The task is to set the biaxial strain in the (0001) plane so that the in-plane stress of InBP2 (R3m) is -1.23 GPa, give or take 0.30 GPa. We use PBE calculations in GPAW. Only the following settings are possible for the runs: -2, -1, +1 and +2 %.

We begin with a run at +1 %. It gives 1.47 GPa. The value so far is too high. We know that more stretching needs more tensile stress. So the next run used -2 %. It gave -2.72 GPa. From the last two runs, a straight line puts the target near -0.9 %. We use -1 %, which is nearest. This gives -1.38 GPa. This result is within the tolerance. The search took three runs in total.

Table of all runs, in the order they were carried out:

```
strain (%)  in-plane stress (GPa)
1                            1.47
-2                          -2.72
-1                          -1.38
```